### Finding the strain along [001] under uniaxial stress at which Ga3SbAsP (Imm2) reaches the wanted band gap

At what strain along [001] under uniaxial stress does the band gap of Ga3SbAsP (Imm2) come to 0.81 eV, within 0.01 eV? The runs below, done with GLLB-SC in GPAW 26.7.0, answer this. Before these calculations, the structures had been relaxed with PBEsol. Keep in mind that we can run it at -1.2, 0, +1.2 and +2.4 %, and at no other setting.

At +2.4 %, the first calculation gave 0.60 eV.

The first run was at one end of the available settings, and its result came out too low. That leaves only the settings on one side, so the next run used 0 %, which gives 0.75 eV.

The linear estimate from the two latest runs is about -1.0 %. At -1.2 %, the nearest setting available, the result was 0.80 eV.

That meets the target within the tolerance, so there was no need to go further. In all, the search used three runs.